### Selecting a crystal from the crystals that contain carbon by its density

To find a crystal among 13 crystals that contain carbon with a density of 11.0 g/cm³ (within 0.3 g/cm³), candidates were calculated one after another at the PET-MAD-S 1.6 level using UPET 0.3.1. The previously known mean atomic masses of the candidates are collected in the following table.

```
candidate  structure  mean atomic mass (u)
Si4GeC5         P3m1                  24.5
TiTa2CN2        Amm2                  75.0
Ti7NbC4          R3m                  39.7
GeSn4C3         P3m1                  72.9
Ti2VCN2         P3m1                  31.1
Ti3CN2         P-3m1                  30.6
Si6GeC            R3                  31.6
Ta3Mo2C5        Immm                  79.5
Hf2CN          P-6m2                  95.7
ZrVSnC          Pmm2                  68.2
ZrHfCN            Pm                  73.9
HfTi5CN5          Cm                  41.7
TaNbC2          P2/m                  74.5
```

Earlier results for crystals that contain carbon show that those with a higher mean atomic mass mostly have a higher density. This guides the choice among the candidates. Calculated first, Ti2VCN2 has a density of 5.5 g/cm³. As the result is too low, ZrVSnC was taken next because of its higher mean atomic mass, 68.2 u, and it gives 6.0 g/cm³. With the result below the target, we turned to Hf2CN, whose mean atomic mass of 95.7 u is higher, and found 13.2 g/cm³. On a linear estimate, the target should be met at a mean atomic mass near 87.3 u. Ta3Mo2C5, with a mean atomic mass of 79.5 u, is the nearest of the remaining crystals and gives 12.2 g/cm³. The value lies above the target, and the next candidate, ZrHfCN, has a lower mean atomic mass of 73.9 u. It yields 9.9 g/cm³. A linear estimate from the last two results places the target near a mean atomic mass of 76.6 u. The closest remaining candidate is TiTa2CN2, with 75.0 u. It gives 10.9 g/cm³. As this value agrees with 11.0 g/cm³ within the tolerance, this is the crystal sought, and the search ends here.